Among 9 films with (100) faces that contain phosphorus, a crystal with an electron affinity of 4.010 eV, within 0.030 eV, was sought by calculating the electron affinity of one candidate after another with PBE in VASP 6.6.1.

Values of the band gap from earlier calculations are available for all candidates and are given in the table.

```json
[
  {"candidate": "Al3B2P5(100)", "crystal structure": "Imm2", "film": "7.2 Å", "band gap (eV)": 0.955},
  {"candidate": "AlGa2P3(100)", "crystal structure": "Imm2", "film": "11.7 Å", "band gap (eV)": 1.247},
  {"candidate": "Ga2In3P5(100)", "crystal structure": "I-4m2", "film": "8.2 Å", "band gap (eV)": 1.277},
  {"candidate": "Al2GaAs2P(100)", "crystal structure": "I-4m2", "film": "4.0 Å", "band gap (eV)": 1.823},
  {"candidate": "Ga5AsP4(100)", "crystal structure": "Imm2", "film": "7.9 Å", "band gap (eV)": 1.256},
  {"candidate": "Li3PSe4(100)", "crystal structure": "I-42m", "film": "11.9 Å", "band gap (eV)": 1.437},
  {"candidate": "Ga3SbAsP(100)", "crystal structure": "Imm2", "film": "4.1 Å", "band gap (eV)": 0.842},
  {"candidate": "Al3As2P(100)", "crystal structure": "I-4m2", "film": "10.0 Å", "band gap (eV)": 0.835},
  {"candidate": "Al6Ga4As5P5(100)", "crystal structure": "–", "film": "8 Å, P at the surface", "band gap (eV)": 1.261}
]
```

In earlier results for films with (100) faces that contain phosphorus, the electron affinity mostly falls as the band gap rises, and this relation guided which candidate came next.

1. The search begins with Ga2In3P5(100), which gives 3.912 eV.
2. As the value is below the target, Ga5AsP4(100) is chosen next for its smaller band gap of 1.256 eV, and it gives 4.019 eV.

Its result meets the target of 4.010 eV within the tolerance, which identifies it as the crystal sought.